This section identifies which of 13 crystals of three elements reaches a band gap of 0.776 eV to within 0.070 eV. Each candidate is calculated in turn with G0W0@PBEsol in VASP 6.6.1. The calculations start from structures previously relaxed with rev-vdW-DF2. The table below gives the known mean atomic mass for every candidate.

| candidate | structure | mean atomic mass (u) |
|---|---|---|
| Sc2Pb2Se5 | P-3m1 | 99.9 |
| Ga2Ge2O5 | P-3m1 | 40.5 |
| Ge2Sb2Te5 | P-3m1 | 114.1 |
| NaPO3 | R3m | 20.4 |
| Ge3SnS4 | Pm | 58.1 |
| BaSn3O4 | Cm | 69.7 |
| GeSnSe2 | P2_1/m | 87.3 |
| CdSnO2 | Cm | 65.8 |
| Ge2As2Te5 | P-3m1 | 103.7 |
| Ga2PI | R3m | 74.3 |
| Sn4Se3S | Pm | 93.0 |
| MgSnS2 | P4mm | 51.8 |
| MgPbI4 | R-3m | 123.2 |

Earlier results for crystals of three elements show that those with a higher mean atomic mass mostly have a smaller band gap. This guides the choice of candidates.

The first candidate is Ga2PI, with a calculated band gap of 0.871 eV. This is above the target, so a crystal with a higher mean atomic mass is next: GeSnSe2, with 87.3 u. It gives 0.753 eV. This matches the target of 0.776 eV, so the search ends with this crystal.